Target: a minimum direct gap of 2.60 eV ± 0.10 eV. Candidates: 14 crystals of three elements. Method: SCAN, VASP, one candidate per run. The crystal structures had been relaxed beforehand with HSE06. Known mean atomic mass of the candidates:

| candidate | structure | mean atomic mass (u) |
|---|---|---|
| NbAlO4 | P2_12_12 | 30.6 |
| K3SbO4 | P-43n | 37.9 |
| NbAgN2 | R-3m | 57.2 |
| YVO4 | I4_1/amd | 34.0 |
| AlAgS2 | I-42d | 49.7 |
| Ba2HfSe4 | I4/mmm | 109.9 |
| GaCuSe2 | R-3m | 72.8 |
| HfPb2Se4 | I4/mmm | 129.8 |
| TaZn2N3 | Cmc2_1 | 59.0 |
| SiPbO4 | F-43m | 49.9 |
| MgHgS2 | Cm | 72.3 |
| NbCuN2 | R-3m | 46.1 |
| Sr2TiO4 | I4/mmm | 41.0 |
| SiGeO4 | F-43m | 27.5 |

For crystals of three elements, previous results show that the minimum direct gap is mostly smaller where the mean atomic mass is higher. The next candidate is chosen with this in mind.

1. The calculation of AlAgS2, as first candidate, yields 2.46 eV.
2. This is too low, so a crystal with a lower mean atomic mass is taken next: NbCuN2, with 46.1 u. It gives 0.86 eV.
3. Deviation from the rule for NbCuN2: result further from target. The mean atomic mass is not all that counts. Search continued. Since the value lies below the target, SiGeO4 is chosen for its lower mean atomic mass of 27.5 u. Its result is 5.00 eV.
4. Estimate (straight line through the last two results): mean atomic mass about 38.3 u. Nearest remaining: K3SbO4 (37.9 u). Result: 3.25 eV.
5. Joining the two latest results by a straight line places the target near a mean atomic mass of 41.8 u. Sr2TiO4, with 41.0 u, is the nearest remaining candidate and yields 2.63 eV.

That identifies the crystal in question, and the search stops here.